### Crystals that contain chlorine: looking for a chosen density

This search covers 15 crystals that contain chlorine. The goal is a density of 3.4 g/cm³ within 0.1 g/cm³, and we calculate candidates one at a time using PET-OMAD-S in UPET.

We already have the mean atomic mass for all candidates, as listed below.

| candidate | structure | mean atomic mass (u) |
|---|---|---|
| Li5BrCl4 | Immm | 25.6 |
| SrNiCl6 | R-3m | 44.9 |
| K3Sb2Cl9 | P321 | 48.6 |
| Os2P2NCl | Pc | 82.0 |
| Cs3Br2Cl | P-3m1 | 99.0 |
| LiCl | NiAs type | 21.2 |
| Sr4H4BrCl3 | I4mm | 45.1 |
| Cs2InTlCl6 | P4/mmm | 79.8 |
| In2SbCl | R-3m | 96.7 |
| Sr2H2BrCl | P4mm | 48.8 |
| CsCdBrCl2 | P4/mmm | 79.2 |
| K2SnCl6 | P2_1/c | 45.5 |
| CaCl2 | Pnnm | 37.0 |
| Rb2PdCl6 | Fm-3m | 54.5 |
| RbCl | CsCl type | 60.5 |

For crystals that contain chlorine, earlier calculations suggest that the mean atomic mass and the density tend to rise together: a higher mean atomic mass mostly means a higher density. That guides which candidate to try. First up is K2SnCl6, with a density of 2.7 g/cm³. That is too low, so a crystal with a higher mean atomic mass is next: Rb2PdCl6, whose mean atomic mass is 54.5 u. It gives 3.4 g/cm³. With that, the crystal we were after is found, after two runs.